This search looks for a crystal with a formation energy of -0.597 eV/atom, within 0.100 eV/atom, among 9 crystals of space group I4_1/amd. Each candidate is calculated separately with r2SCAN as implemented in VASP 6.6.1.

The table below lists the mean nearest-neighbour distance of each candidate, taken from earlier calculations.

| candidate | mean nearest-neighbour distance (Å) |
|---|---|
| NaBiTe2 | 3.139 |
| ZrSe2 | 2.666 |
| CaZnO2 | 2.080 |
| SbO2 | 2.128 |
| YPO4 | 1.667 |
| Ge2Sn | 2.555 |
| HfSnO4 | 1.962 |
| LiScSe2 | 2.694 |
| LiLuO2 | 2.196 |

Within crystals of space group I4_1/amd, earlier results associate a larger mean nearest-neighbour distance mostly with a higher formation energy, which guides the choice. The first candidate is CaZnO2, with a calculated formation energy of -2.369 eV/atom. Since the value falls short of the target, the search moves to a larger mean nearest-neighbour distance and takes LiScSe2 (2.694 Å). Its result is -1.811 eV/atom. As the result lies below the target, NaBiTe2 is chosen next for its larger mean nearest-neighbour distance of 3.139 Å. It yields -0.602 eV/atom. This lies within the tolerance, which identifies this crystal as the one sought.